Here the task is to find, among 12 sulfur-doped crystals, a crystal with a change in volume per atom of -1.48 %, within 0.20 %. The change in volume per atom is calculated in UPET 0.3.1 with PET-OMat-S, candidate by candidate.

Earlier calculations give the distance to the site's neighbours of each candidate, as listed below.

| candidate | crystal structure | defect | mean distance to neighbours (Å) |
|---|---|---|---|
| Ge2SiN4 | P2_1/m | S-doped, cell of 28 atoms | 2.2106 |
| InTe | rock salt | S-doped, cell of 32 atoms | 2.9781 |
| GaInP2 | P-4m2 | S-doped, cell of 32 atoms | 2.5829 |
| MgCdTe2 | P3m1 | S-doped, cell of 36 atoms | 2.5989 |
| Al4InSb5 | R3m | S-doped, cell of 30 atoms | 2.6332 |
| Li5AgCl6 | P-3m1 | S-doped, cell of 48 atoms | 2.3781 |
| Nb4VSe8 | P6_3/mmc | S-doped, cell of 26 atoms | 2.4665 |
| Ta2NbC3 | Immm | S-doped, cell of 30 atoms | 2.4823 |
| Si3Ge3N8 | R3 | S-doped, cell of 28 atoms | 2.1812 |
| Al2GaN3 | P3m1 | S-doped, cell of 24 atoms | 2.2221 |
| YSc2InN4 | I-4m2 | S-doped, cell of 32 atoms | 2.5137 |
| CaHCl | P6_3/mmc | S-doped, cell of 24 atoms | 2.9716 |

For sulfur-doped crystals, previous results indicate that the change in volume per atom is mostly smaller where the distance to the site's neighbours is larger. The search uses this to select candidates.

The calculation for the first candidate, S-doped CaHCl, yields -0.55 %. Too high a result calls for a larger distance to the site's neighbours. The choice falls on S-doped InTe, whose distance to the site's neighbours is 2.9781 Å, and it gives -1.60 %. It is thus the crystal that was looked for.